Our question concerns Sc2O3 (R3m): which strain along [1-100] under uniaxial stress yields a transverse strain of -0.18 % within 0.04 %? We proceed by running PBEsol calculations in VASP. Since calculations could be done at -1, -0.5, +0.5 and +1 % only, the question must be answered among these values.

The first run, at +1 %, gives -0.40 %. -0.5 % is the next choice: the value is too low, and a crystal that is stretched in one direction usually shrinks across it. It yields 0.20 %. A linear estimate based on the last two results gives about +0.45 %. The closest setting available is +0.5 %, and there the result is -0.20 %. Since this is within the tolerance of the target value, the search is complete after three runs.